Setting the mean nearest-neighbour distance of Ti (P6/mmm) with the strain along [0001] under uniaxial stress: a worked example

Here is our question. At which strain along [0001] under uniaxial stress does the mean nearest-neighbour distance of Ti (P6/mmm) reach 2.7034 Å, within 0.0009 Å? We answer it with SCAN calculations in GPAW. Only the following settings can be chosen for a run: -1.5, -0.75, 0, +0.75 and +1.5 %.

We begin at 0 %. The first run gives 2.6941 Å. The current value is too low. Here the physics helps, since stretching a crystal usually moves its atoms apart. The next setting is therefore +0.75 %. It gives 2.6987 Å. A straight line through the two latest points crosses the target at roughly +1.52 %. So we go to +1.5 %, the nearest setting. This gives 2.7033 Å. This is within the tolerance. So the search stops here.